The aim is to find the thickness of a film with (110) faces that brings the electron affinity of Li2S (antifluorite) to 1.798 eV within 0.003 eV, using PBEsol calculations performed in VASP. The available runs are restricted to the settings 4, 8, 12 and 16 Å.

The search starts at 12 Å, where the result is 1.923 eV. As the value is too high and its dependence on the setting is not yet known, the next run is placed at 8 Å. It gives 1.798 eV. This meets the target within the tolerance, and the search is concluded.